Calculations with PBE in Quantum ESPRESSO are carried out at several settings of share of Cd replaced by Mg in order to determine where the lattice parameter a of ZnCdO2 (P3m1) reaches 3.44 Å, within 0.01 Å. Calculations are available only at the following settings: 0, 33.3, 66.7 and 100 %.

At 100 %, the starting point, the calculation returns 3.30 Å. With the first run placed at the limit of the range and its value below the target, the choice of direction is fixed. The workflow proceeds to 33.3 %, for which the result is 3.40 Å.

The straight line through the two latest results crosses the target at about 7 %. Accordingly, the next run is made at 0 %, the closest available setting. It gives 3.44 Å. This result is within the tolerance, and the search ends after three runs.